Calculations with PBEsol in VASP 6.6.1 are used to determine the pressure at which the density of Li2Se (antifluorite) comes to 3.10 g/cm³, within a tolerance of 0.03 g/cm³. A run is possible at each of 0, 2, 4, 6 and 8 GPa, and these are the only settings we can use.

We begin at 0 GPa, where the calculation yields 2.93 g/cm³. The result up to this point is too low. It is known that pressure raises the density, so the setting has to be shifted accordingly, and with 2 GPa the calculation gives 3.09 g/cm³. The result is close enough to the target value of 3.10 g/cm³ to fall within the tolerance, and the search is complete after two runs.